## Finding the biaxial strain in the (001) plane that gives ZnTe (zinc blende) the wanted mean nearest-neighbour distance

Goal: the biaxial strain in the (001) plane that brings the mean nearest-neighbour distance of ZnTe (zinc blende) to 2.642 Å, within 0.001 Å. Each run is a calculation with PBE+D3(BJ) in Quantum ESPRESSO. The calculations can be set up at -0.8, 0, +0.8 and +1.6 %, and at no other settings.

The first run, at −0.8 %, gives 2.630 Å. The value so far is too low. Since stretching a crystal usually moves its atoms apart, the next run moves to 0 %, which gives 2.635 Å. From the last two runs, a linear estimate gives +1.12 %. The closest setting available is +0.8 %, and it gives 2.641 Å. The target of 2.642 Å is now met within the tolerance, so the search ends after three runs.

For reference, here are all of these runs in the order they were carried out.

```
strain (%)  mean nearest-neighbour distance (Å)
−0.8                                      2.630
0                                         2.635
0.8                                       2.641
```